### Volume per atom of AlN (P4_2/mnm) versus share of Al replaced by Sc: search for a target value

Target: a volume per atom of 12.52 Å³ for AlN (P4_2/mnm), within 0.20 Å³. The share of Al replaced by Sc is varied, and each run is calculated with optPBE-vdW in VASP. Runs can be made at 0, 25, 50, 75 and 100 % and at no other settings.

We start at 25 % and obtain 12.08 Å³.

This lies below the target. To find the direction, a second run is made at 50 %, which gives 13.12 Å³.

With the target of 12.52 Å³ falling between the results for the neighbouring settings 25 % and 50 %, and neither within tolerance, the search ends without a match. The best available setting is 25 %, giving 12.08 Å³. The target would be reached at about 36 % on a straight line between the two.